For HfTa2VO8 (C222), the mean nearest-neighbour distance depends on the pressure. This search finds the pressure that gives a mean nearest-neighbour distance of 1.9890 Å, within 0.0010 Å. The calculations are done with MACE-MPA-0 in MACE 0.3.16. Only the settings 0, 3, 6, 9 and 12 GPa are available for runs.

The starting setting is 9 GPa. The calculated value there is 1.9935 Å. The current value is too high. It is known that pressure usually brings the atoms closer together. The search therefore moves to 12 GPa, which gives 1.9895 Å. The target of 1.9890 Å is reached within the tolerance. The search stops after two runs.